Using PBE in the unnamed plane-wave code, we search for the shear strain ε_xy at which the energy above the undeformed crystal of TiPt3 (Cu3Au type) equals 2.3 meV/atom within 0.5 meV/atom. Runs are possible only at +0.33, +0.67, +1, +1.33, +1.67 and +2 %.

Starting at +0.33 % gives 0.3 meV/atom. So far the result is too low, and the energy rises as the crystal is deformed further. The search therefore moves to +0.67 %, giving 1.2 meV/atom.

Right direction, too short a step. We continue to +1 % and get 2.6 meV/atom. This is within tolerance of the target, so the search ends.